The task is to find which of 13 crystals of space group R3 that contain antimony has a band gap of 1.361 eV, within 0.100 eV. The band gap is calculated for one candidate at a time with HSE06 in VASP. Structures were taken from a prior relaxation with PBE.

The table below gives the mean atomic mass for each candidate.

| candidate | mean atomic mass (u) |
|---|---|
| Hf2AgSbO6 | 68.3 |
| Ag6BiSbSe6 | 103.7 |
| NaTaAgSbO6 | 53.0 |
| Mn2BiSbO6 | 53.7 |
| AlIn6Sb7 | 112.0 |
| Al6SbAs4P | 51.2 |
| AlB6Sb7 | 67.4 |
| Ti2AgSbO6 | 42.1 |
| AlGa6Sb7 | 92.7 |
| Cr2BiSbO6 | 53.1 |
| Ga6SbAs4P | 72.6 |
| LaYScSbO6 | 49.1 |
| Li2NbSbO6 | 32.5 |

For crystals of space group R3 that contain antimony, earlier results indicate that a higher mean atomic mass mostly goes with a smaller band gap. The next candidate is chosen on this basis.

1. The search starts with Cr2BiSbO6, which gives 1.830 eV.
2. The result exceeds the target. The next candidate has a higher mean atomic mass: AlB6Sb7 (67.4 u), which gives 1.301 eV.

This is the required crystal. The search is complete after two runs.